Here we ask which of 10 crystals of space group P3m1 comes within 1.0 cm⁻¹ of a minimum optical phonon frequency of 269.1 cm⁻¹. Calculations with LDA in SIESTA 5.4.2 are run for one candidate after another.

Here is the mean atomic mass of each candidate, known before the search begins.

```
candidate   mean atomic mass (u)
Zn4TeSe2S                  72.39
AlCuTe2                    86.43
ZnCd2SeS2                  72.22
MgCdS2                     50.21
MgMnTe2                    83.61
InCuSe2                    84.08
B2PN                       16.65
GaGe2SbTe5                108.30
Zn3TeS2                    64.64
ZnCdHgSe3                 102.55
```

For crystals of space group P3m1, earlier results point to an opposite trend: a higher mean atomic mass mostly means a lower minimum optical phonon frequency. That trend guides our choice.

First up is GaGe2SbTe5. Its minimum optical phonon frequency is 30.0 cm⁻¹. The result is below the target. We therefore move to a lower mean atomic mass and try B2PN (16.65 u), which gives 269.0 cm⁻¹. This is the crystal that meets the target, found after two runs.